**Screening films that contain tellurium for a prescribed electron affinity**

This search goes through 11 films that contain tellurium to find an electron affinity of 3.736 eV within 0.030 eV. The calculations use PBEsol in Quantum ESPRESSO, one candidate at a time.

We list the band gap of the candidates in the table below. The values are taken from earlier calculations.

```
candidate          crystal structure    film  band gap (eV)
Sc2GeTe4(100)                  I-4m2  14.6 Å            0.4
SnPb4TeSe4(11-20)                R3m   6.5 Å            0.4
Sn2TeS(010)                       Cm   8.5 Å            0.7
HgCdTe2(11-20)                  P3m1  11.5 Å            0.9
Zn4HgTe5(11-20)                  R3m   8.7 Å            1.4
Ge2BiSbTe5(010)                   Cm  12.1 Å            0.5
ZnCd2Te3(11-20)                 P3m1   9.0 Å            1.5
GePb4Te4Se(11-20)                R3m   6.6 Å            0.5
GeSnTe2(010)                      Cm   6.4 Å            0.2
Zn4TeS3(11-20)                  P3m1   7.8 Å            2.0
MgZnCdTe3(10-10)              P6_3mc   3.9 Å            2.0
```

The choice of candidates is guided by earlier results for films that contain tellurium. In these, the electron affinity is mostly smaller when the band gap is larger.

The search starts with ZnCd2Te3(11-20), which gives 3.705 eV. The value lies below the target. The next choice is Zn4HgTe5(11-20), with a smaller band gap of 1.4 eV. It gives 3.716 eV. The crystal therefore meets the target. No further candidates were examined.